Biaxial strain in the (001) plane as a means of setting the in-plane stress of Hf5N5O2 (C2/m)

This page records a search for the biaxial strain in the (001) plane that brings the in-plane stress of Hf5N5O2 (C2/m) to 3.63 GPa (tolerance 0.80 GPa), using PBE as implemented in VASP. Only the following settings can be computed: -1.6, -0.8, +0.8 and +1.6 %.

Starting at -1.6 %, the calculation returns -8.83 GPa. So far the value is too low. It is known that more stretching needs more tensile stress. The search therefore continues with -0.8 %, and the result is -4.33 GPa. The last two runs, joined by a straight line, point to approximately +0.62 %. At +0.8 %, the closest available setting, the value is 4.15 GPa. The result is within the tolerance, so no further runs are needed. The search required three runs in total.

The complete set of runs, in the order in which they were made, is given in the following table.

```json
[
  {"strain (%)": -1.6, "in-plane stress (GPa)": -8.83},
  {"strain (%)": -0.8, "in-plane stress (GPa)": -4.33},
  {"strain (%)": 0.8, "in-plane stress (GPa)": 4.15}
]
```